## Dependence of the band gap of PtSnS4 (P2/m) on biaxial strain in the (100) plane

At which biaxial strain in the (100) plane does PtSnS4 (P2/m) attain a band gap of 0.74 eV, to within 0.01 eV? This was determined from PBEsol calculations performed with PySCF 2.15.1. The crystal structures had previously been relaxed with PBE+D3(BJ). Calculations are available only at the following settings: -1, -0.5, 0, +0.5 and +1 %.

The first run, at 0 %, gives 0.63 eV. As the result lies below the target and a single run does not indicate which way to proceed, we tried -0.5 %, which gives 0.69 eV.

From a linear estimate based on the last two runs, the target should be reached near -0.92 %. The run at -1 %, the nearest available setting, gives 0.74 eV. This lies within the tolerance of the target value, and the search therefore stops here.